Task: find the biaxial strain in the (010) plane at which the density of HfTiC2 (Pmmn) reaches 8.756 g/cm³, within 0.020 g/cm³. Each trial is a PBE calculation in GPAW. You may choose from 0, +0.75, +1.5 and +2.25 %, and no other settings are possible.

The first run, at 0 %, gives 9.059 g/cm³.

So far the result is too high, and it is known that stretching a crystal usually lowers its density. The search therefore continues with +0.75 % and obtains 8.956 g/cm³.

A straight line through the last two runs reaches the target at about +2.21 %. The nearest available setting is +2.25 %, which gives 8.752 g/cm³.

With this, the result is within the tolerance and we stop after three runs.